Question: which of the 9 crystals that contain tin has a band gap of 3.4 eV, within 0.1 eV? The band gap is calculated with PBE in VASP 6.6.1, one candidate at a time. Structures: relaxed with PBEsol before these calculations. Already available for all candidates is the mean atomic mass:

| candidate | structure | mean atomic mass (u) |
|---|---|---|
| TiSi2SnO8 | P3m1 | 29.2 |
| CoCu2Ag3Sn6 | P-3m1 | 101.8 |
| SnPb4TeSe4 | R3m | 139.1 |
| Pt4GeSn | P-6m2 | 161.9 |
| Hf2SiSnO8 | Cmm2 | 52.6 |
| Ca3Hf4SnO12 | Im-3 | 57.2 |
| SnF2 | P2_12_12_1 | 52.2 |
| InPdSn | Amm2 | 113.3 |
| GeSn | P3m1 | 95.7 |

Trend for crystals that contain tin from earlier results: higher mean atomic mass, mostly smaller band gap. The candidates are chosen accordingly.

First, InPdSn. Result: 0.0 eV. Since the last result is too low, the next candidate has a lower mean atomic mass: TiSi2SnO8, at 29.2 u, giving 3.4 eV. This meets the target of 3.4 eV, so the search ends with this crystal.